Determination of the pressure yielding a specified mean nearest-neighbour distance for AlIn2N3 (Cmc2_1)

The question is at which pressure the mean nearest-neighbour distance of AlIn2N3 (Cmc2_1) comes to 1.9912 Å, within 0.0030 Å. It was answered by calculations with PBEsol+D3(BJ) using SIESTA. Only the values 0, 5, 10 and 20 GPa can be sampled in the calculations.

A first run was made at 0 GPa and gave 2.0184 Å. Because pressure usually brings the atoms closer together, a value that is too high indicates on which side the next setting should lie. Accordingly, 5 GPa was tried, with a result of 1.9990 Å.

The last step went in the right direction but not far enough, so the next run was made further on, at 10 GPa. It gave 1.9823 Å. The search ended without a suitable setting. The target of 1.9912 Å lies between the results for the neighbouring settings 5 GPa and 10 GPa, but neither is within the tolerance. The closer of the two is 5 GPa, with 1.9990 Å, and a straight line between the two results reaches the target at about 7.3 GPa.

The table below gives every run in the sequence in which it was carried out.

```
pressure (GPa),mean nearest-neighbour distance (Å)
0,2.0184
5,1.9990
10,1.9823
```